# Choosing the strain along [010] under uniaxial stress that gives TaNb2WO8 (P-1) a target density

In this exercise we ask at which strain along [010] under uniaxial stress the density of TaNb2WO8 (P-1) reaches 8.197 g/cm³, within 0.006 g/cm³. We answer it with r2SCAN calculations in the unnamed code. Keep in mind that results can be obtained for -3, -2, -1 and 0 % only, so those are the settings we can check.

Our first try is at 0 %, and it comes out at 8.115 g/cm³.

The value so far is too low. Since stretching a crystal usually lowers its density, the next setting should be -2 %. It gives 8.196 g/cm³. This meets the target of 8.197 g/cm³ within the tolerance, which took two runs in all.